### Setting the density of states near the Fermi level of In4Se2SI (Cm) by adjustment of the pressure

Calculations with VASP, using rev-vdW-DF2, are employed to determine the pressure at which the density of states near the Fermi level of In4Se2SI (Cm) equals 0.447 states/eV per atom to within 0.006 states/eV per atom. Calculations are, however, available only at 0, 1, 2 and 4 GPa, so the answer must be drawn from these settings alone.

Starting at 0 GPa, one obtains 0.482 states/eV per atom.

At the extreme setting tried first, the value came out too high. This leaves only the settings on one side of it, and of these 1 GPa is the next to be tried, yielding 0.463 states/eV per atom.

On a linear estimate, the target should be met at approximately 1.8 GPa. The closest setting on offer is 2 GPa, and there the result is 0.432 states/eV per atom.

The available settings do not permit the target to be met. The results for 1 GPa and 2 GPa, which are neighbours, lie on either side of 0.447 states/eV per atom, yet each misses it by more than the tolerance. 2 GPa gives the closest value, 0.432 states/eV per atom. A straight line between the two results crosses the target at around 1.5 GPa.